Screening of crystals of space group Pmm2 for a given maximum zone-centre phonon frequency without LO shift

We looked for a maximum zone-centre phonon frequency without LO shift of 162.6 cm⁻¹, within 10.0 cm⁻¹, among 13 crystals of space group Pmm2. One candidate at a time was calculated with PET-OMAD-S in UPET 0.3.1. Previous calculations give the mean nearest-neighbour distance of all candidates. They are summarised in the table that follows.

| candidate | mean nearest-neighbour distance (Å) |
|---|---|
| ScTiGa2 | 2.7612 |
| TiTa2NbSi4 | 2.6149 |
| ZrHf3Si4 | 2.7064 |
| VW3Si4 | 2.4967 |
| Ga3InSbP3 | 2.4238 |
| GePb6C5 | 2.3212 |
| Ga3AlAs4 | 2.4531 |
| HgPbTeS | 2.7299 |
| Pb4Te2SeS | 3.0353 |
| TiWSiGe | 2.6091 |
| NaLiCo2O4 | 1.9324 |
| Ti2WMoSi4 | 2.5954 |
| InB3Sb4 | 2.3428 |

For crystals of space group Pmm2, earlier results indicate that the maximum zone-centre phonon frequency without LO shift is mostly lower where the mean nearest-neighbour distance is larger. The choice of candidates follows this trend.

The first calculation, for InB3Sb4, gave 603.4 cm⁻¹. Since the value was above the target, we chose a crystal with a larger mean nearest-neighbour distance. The choice was Pb4Te2SeS, at 3.0353 Å, which gave 164.6 cm⁻¹. It is therefore the crystal that was looked for. The search required two runs.